For NbVZnCdO7 (P1), we search for the biaxial strain in the (001) plane that gives a density of 4.54 g/cm³ within 0.01 g/cm³, using PBE in the unnamed plane-wave code. A run is possible at -3, -2, -1 and 0 %, and at no setting in between or beyond.

We start at 0 % and obtain 4.49 g/cm³. Because the value is too low and stretching a crystal usually lowers its density, the search chooses −2 % next. That run returns 4.58 g/cm³.

Drawing a straight line through the last two results, we expect the target at about −1.1 %. The run at −1 %, the nearest option, yields 4.54 g/cm³. The target, 4.54 g/cm³, is reached within the tolerance, and the search stops.